Selecting from point defects in crystals that contain titanium by substitution energy

Which of 12 point defects in crystals that contain titanium has a substitution energy of -0.90 eV? A deviation of up to 0.07 eV is accepted. The substitution energy is computed with HSE06 in the unnamed plane-wave code, for one crystal after another.

The table below gives the known change in volume per atom of each candidate. The values are taken from earlier calculations.

| candidate | crystal structure | defect | change in volume (%) |
|---|---|---|---|
| TiAlCu2 | Heusler | Sn-doped, cell of 32 atoms | 1.48 |
| Ti | hcp | Al-doped, cell of 36 atoms | -0.45 |
| Ti3Au | Pm-3n | Hf-doped, cell of 32 atoms | 1.09 |
| TiCo2 | cubic Laves | Cu-doped, cell of 24 atoms | 1.07 |
| TiCoSi | P-62m | Ni-doped, cell of 27 atoms | 0.26 |
| Ti2GaC | P6_3/mmc | Si-doped, cell of 32 atoms | -0.86 |
| Ti5Se4 | I4/m | Hf-doped, cell of 27 atoms | 1.43 |
| TiIr3 | Cu3Au type | Nb-doped, cell of 32 atoms | 0.46 |
| Ti2O | CdI2 type | S-doped, cell of 27 atoms | 3.75 |
| Ti6SiGe2 | P-62m | As-doped, cell of 54 atoms | 0.07 |
| TiAu | P4/nmm | Pd-doped, cell of 32 atoms | -0.37 |
| Ti2Sn | P6_3/mmc | Bi-doped, cell of 36 atoms | 0.50 |

For point defects in crystals that contain titanium, earlier results show a trend. Where the change in volume per atom is larger, the substitution energy is mostly higher. The choice of candidates follows this trend. The first calculation is for Hf-doped Ti5Se4. The substitution energy is 0.32 eV. This result is too high. The next candidate therefore has a smaller change in volume per atom. It is Nb-doped TiIr3, with a change in volume per atom of 0.46 %. Its result is 0.12 eV. The result lies above the target. The search moves to a smaller change in volume per atom. The next candidate is Al-doped Ti, with -0.45 %. It yields -0.94 eV. Al-doped Ti gives -0.94 eV. This meets the target of -0.90 eV. The search took three runs.